Among 13 crystals of three elements, one with a formation energy of -1.214 eV/atom, within 0.100 eV/atom, is sought. Candidates are calculated one at a time with MACE-MPA-0 in MACE.

Known values of mean nearest-neighbour distance from earlier calculations:

| candidate | structure | mean nearest-neighbour distance (Å) |
|---|---|---|
| BaHgTe2 | R-3m | 3.243 |
| ThGa4Co | Cmcm | 2.574 |
| Ce2HfO6 | P-3m1 | 2.258 |
| ZrPb2O6 | P-3m1 | 2.272 |
| FeCoNi2 | Heusler | 2.456 |
| Yb4S3O | Pm-3m | 2.732 |
| BaSrSb6 | P4/mmm | 3.468 |
| Ni4SiGe | P-6 | 2.365 |
| HfPtSi | Pnma | 2.564 |
| SrTaO3 | cubic perovskite | 2.199 |
| Al2CoPt | Imm2 | 2.517 |
| SrMgTe2 | P4/mmm | 3.208 |
| DyNbO4 | P2/c | 1.993 |

For crystals of three elements, earlier results link a larger mean nearest-neighbour distance to a higher formation energy in most cases, which guides the choice of candidate. The search starts with Ce2HfO6: -3.605 eV/atom. Too low. Moving to a larger mean nearest-neighbour distance, the next candidate is SrMgTe2 (3.208 Å), which yields -1.187 eV/atom. This is the crystal that was looked for, and the search ends.